# The formation energy of crystals of space group Cmmm that contain chlorine and the search for a target value

Among 11 crystals of space group Cmmm that contain chlorine, we search for one with a formation energy of −1.056 eV/atom within 0.060 eV/atom, calculating each candidate separately with PBE in VASP. For each candidate, the mean nearest-neighbour distance was already available from earlier calculations:

```
candidate  mean nearest-neighbour distance (Å)
MgZnCl4                                  2.457
K4NaAgCl6                                2.901
Ba2Cl2O                                  2.880
Na6BrCl5                                 2.838
LiFeCl4                                  2.402
MnNiCl4                                  2.436
MnZnCl4                                  2.464
Li4BrCl3                                 2.597
NbBiN2Cl2                                2.258
Cs3RbCl4                                 3.565
BiSbN2Cl2                                2.355
```

The next candidate was chosen using a trend from earlier results for crystals of space group Cmmm that contain chlorine: a larger mean nearest-neighbour distance mostly goes with a lower formation energy.

The first calculation, for Na6BrCl5, gives −1.797 eV/atom. This is too low, so a crystal with a smaller mean nearest-neighbour distance is next: MnZnCl4, whose mean nearest-neighbour distance is 2.464 Å. It gives −1.067 eV/atom. MnZnCl4 meets the target with −1.067 eV/atom, after two runs.